### Searching among films with (001) faces that contain silicon for a given work function

One at a time, 11 films with (001) faces that contain silicon are calculated with PBEsol in VASP until one has a work function of 4.76 eV, within 0.04 eV.

Earlier calculations give the mean nearest-neighbour distance of each candidate:

```
candidate,crystal structure,film,mean nearest-neighbour distance (Å)
OsSi(001),P2_13,7.1 Å,2.388
WSi2(001),I4/mmm,7.8 Å,2.548
NiPdSi2(001),P2_1,13.9 Å,2.394
Hf2PtSi3(001),–,"8 Å, Pt at the surface",2.496
Ru2SiGe(001),P2_1,14.3 Å,2.398
CoNiSi4(001),C2/m,12.9 Å,2.282
Ta2WSi6(001),C222,19.6 Å,2.547
ZrSi(001),Pnma,5.3 Å,2.554
CoIrSi2(001),P2_1,4.6 Å,2.314
Pa3Si2C4(001),–,"9 Å, Si at the surface",1.922
PtSi(001),Pnma,11.8 Å,2.405
```

For films with (001) faces that contain silicon, earlier results link a larger mean nearest-neighbour distance to lower values of work function in most cases, which guides the choice of candidate.

The first candidate is Ta2WSi6(001), with a work function of 4.11 eV.

The value is too low, so CoNiSi4(001) is tried next for its smaller mean nearest-neighbour distance of 2.282 Å. It gives 5.05 eV.

Linear estimate from the last two results: a mean nearest-neighbour distance of about 2.364 Å. Next is OsSi(001), nearest at 2.388 Å, giving 4.93 eV.

The value is too high, so PtSi(001) is tried next for its larger mean nearest-neighbour distance of 2.405 Å. It gives 4.77 eV.

Being close enough to 4.76 eV, this crystal ends the search.